**Matching a desired Young's modulus among crystals that contain nickel**

Which of 9 crystals that contain nickel has a Young's modulus of 176 GPa, within 3 GPa? To find out, the Young's modulus is calculated with EAM in LAMMPS 22 Jul 2025, one candidate at a time.

Each candidate's mean nearest-neighbour distance has been calculated before, and those values are collected below.

```
candidate    structure  mean nearest-neighbour distance (Å)
CoNiPd2Pt2        P4mm                                2.607
Ni3CuPt2          P2/m                                2.533
FeCo4Ni4        I4/mmm                                2.498
FeCo3Ni3Pd2       P31m                                2.519
Fe2CoNi2Pt3       Pmmm                                2.538
CoNi2Cu            R3m                                2.492
NiPd              Pmmn                                2.570
NiAg7             Cmmm                                2.823
NiCu2Ag           P2/m                                2.646
```

Among crystals that contain nickel, the mean nearest-neighbour distance and the Young's modulus tend to move in opposite directions in earlier results, so a larger mean nearest-neighbour distance points to a lower Young's modulus. This helps decide where to look. To start with, CoNi2Cu is calculated and gives 194 GPa. Since the value is above the target, the search moves to a crystal with a larger mean nearest-neighbour distance, namely Fe2CoNi2Pt3 (2.538 Å), which gives 128 GPa. Joining the last two results with a straight line points to a mean nearest-neighbour distance of about 2.505 Å. Among those still untried, FeCo4Ni4 (2.498 Å) is nearest, and its result is 181 GPa. On a linear estimate from the last two results, the target lies at a mean nearest-neighbour distance near 2.502 Å. FeCo3Ni3Pd2, with 2.519 Å, is the closest of the remaining crystals and gives 147 GPa. The search closes here with nothing found. The results so far, read together with the rule that guided each choice, place the wanted mean nearest-neighbour distance between 2.498 Å and 2.519 Å. No candidate left to try lies in that range, and the closest any result came was FeCo4Ni4's 181 GPa.